Identifying a crystal with a prescribed effective hole mass among crystals that contain oxygen

We searched among 13 crystals that contain oxygen for one with an effective hole mass of 2.29 mₑ, within 0.10 mₑ, calculating the effective hole mass with SCAN+rVV10 in VASP for one candidate at a time.

Values of the band gap for all candidates are available from earlier calculations and are listed below.

| candidate | structure | band gap (eV) |
|---|---|---|
| Al2CO | R-3m | 1.20 |
| ScTaSn2O6 | Fm-3m | 2.18 |
| SrMnWO6 | P312 | 2.69 |
| PdO2 | CdI2 type | 1.23 |
| SiO2 | I-42d | 6.47 |
| LaTaSn2O6 | Fm-3m | 1.50 |
| ZnO | wurtzite | 1.14 |
| GaBiSO6 | P312 | 2.73 |
| LaYGa2O6 | R32 | 4.55 |
| Bi4Te4SO | P2/m | 0.33 |
| SrPbO2 | Pmc2_1 | 1.53 |
| TeO2 | P4_12_12 | 3.27 |
| Al2CO | I-42d | 2.25 |

The choice of candidates was guided by earlier results for crystals that contain oxygen, in which a larger band gap mostly goes together with a larger effective hole mass.

For the first candidate, GaBiSO6, we obtain an effective hole mass of 0.60 mₑ. As the value lies below the target, the search continued with LaYGa2O6, which has a larger band gap of 4.55 eV and gives 1.63 mₑ. This is below the target, so we turned to a crystal with a larger band gap, namely SiO2 (6.47 eV), which gives 3.68 mₑ. The search does not yield a crystal with the desired properties. On the basis of the results already in hand and the rule that directed the choice of candidates, such a crystal would have a band gap from 4.55 eV to 6.47 eV, but none of the untried candidates lies in this range. The nearest approach to it came from LaYGa2O6, with 1.63 mₑ.